Searching among crystals that contain osmium for a crystal with a chosen mean nearest-neighbour distance

This search looks among 12 crystals that contain osmium for a mean nearest-neighbour distance of 2.2787 Å within 0.0200 Å. Each candidate is calculated in turn with MACE-MPA-0 in MACE 0.3.16.

Each candidate comes with a known mean atomic mass, listed here.

| candidate | structure | mean atomic mass (u) |
|---|---|---|
| Hg2Os2O7 | Fd-3m | 81.2 |
| Ba2ZnOsO6 | Fm-3m | 62.6 |
| HoOs2Ge2 | I4/mmm | 138.1 |
| CaOsSe3 | I4/mcm | 93.4 |
| MnCoNi5Os | Pmm2 | 74.7 |
| LiMgOs2O6 | R32 | 50.8 |
| OsS2 | Pa-3 | 84.8 |
| CaOsS3 | Pnma | 65.3 |
| YAlOs3Si | P6_3/mmc | 119.1 |
| LiOsGe2O6 | Fm-3m | 43.8 |
| CoNiOsSi6 | P3m1 | 52.9 |
| OsP2 | Pnnm | 84.1 |

Guiding the choice is a rule from earlier results for crystals that contain osmium: a higher mean atomic mass mostly comes with a larger mean nearest-neighbour distance.

A first calculation on YAlOs3Si yields 2.6063 Å. Since the result is too high, Hg2Os2O7 is chosen next for its lower mean atomic mass of 81.2 u, and it gives 2.0356 Å. Next, CaOsSe3 is chosen, since its mean atomic mass of 93.4 u lies nearest to the 97.3 u given by a straight line through the last two results. It gives 2.6200 Å. Joining the last two results by a straight line gives a mean atomic mass of about 86.3 u. OsS2, with 84.8 u, is nearest among those left and yields 2.3064 Å. From the last two results, a straight line points to a mean atomic mass of about 84.0 u. Closest to that is OsP2, with 84.1 u, which gives 2.2798 Å. The search is complete after five runs, since this crystal meets the target.